# ZrTiO4 (P-4m2): pressure required for a given lattice parameter a

The pressure at which the lattice parameter a of ZrTiO4 (P-4m2) equals 3.470 Å, to within 0.002 Å, is found by calculations in Quantum ESPRESSO with PBEsol. Admissible settings: 0, 2.5, 5 and 10 GPa. No intermediate values can be computed.

The search begins at 0 GPa, where the value is 3.480 Å. The last result is too high, and pressure usually shortens the lattice parameters. Accordingly, 5 GPa is tried next. It yields 3.459 Å. Fitting a straight line to the last two runs gives roughly 2.4 GPa. The closest setting is 2.5 GPa, where the value is 3.469 Å. The result lies within the tolerance, and the search stops here, after three runs.